Among 11 crystals of space group R-3m, one with a density of states near the Fermi level of 1.63 states/eV per atom, within 0.03 states/eV per atom, is sought. The density of states near the Fermi level is obtained with PBEsol in ABINIT, one candidate per run.

For each candidate, the mean nearest-neighbour distance from earlier calculations is given below.

```
candidate  mean nearest-neighbour distance (Å)
ScHfH4                                  2.0204
FePd                                    2.6411
SnB3                                    1.8978
TiRh                                    2.6215
HfTi                                    2.9940
ScGaAs2                                 2.6739
ScTiH4                                  1.9208
LiAu                                    2.7075
ScZrH4                                  2.0496
CaSi2                                   2.5853
HfTaC2                                  2.2456
```

To steer the search, the trend from earlier results for crystals of space group R-3m is used. Where the mean nearest-neighbour distance is larger, the density of states near the Fermi level is mostly higher as well. The first calculation, for CaSi2, yields a density of states near the Fermi level of 0.17 states/eV per atom. Below target. Next is HfTi, chosen for its larger mean nearest-neighbour distance (2.9940 Å), with the result 1.62 states/eV per atom. This is within the tolerance. The search ends after two runs with this crystal.